Using RPBE in VASP 6.6.1, we work through 10 crystals with the rock-salt structure, one at a time, in search of an elastic constant C12 of 104.5 GPa within 5.0 GPa. The following table shows the volume per atom of each candidate, taken from earlier calculations.

| candidate | volume per atom (Å³) |
|---|---|
| NbN | 10.93 |
| SnTe | 33.94 |
| PbTe | 36.62 |
| ScSb | 26.32 |
| PbS | 27.85 |
| CrN | 9.25 |
| GeTe | 28.00 |
| YS | 21.61 |
| ZrN | 12.32 |
| HfN | 11.85 |

The choice follows a trend from earlier results for crystals with the rock-salt structure: where the volume per atom is larger, the elastic constant C12 is mostly lower. For the first candidate, GeTe, the calculation yields 0.0 GPa. The result is too low. A smaller volume per atom points to CrN, with 9.25 Å³, and the calculation gives 121.6 GPa. From a linear estimate through the last two results, the target lies at a volume per atom of about 11.89 Å³. The closest remaining crystal, HfN (11.85 Å³), gives 109.4 GPa. This gives 109.4 GPa for HfN, close enough to 104.5 GPa, and three runs complete the search.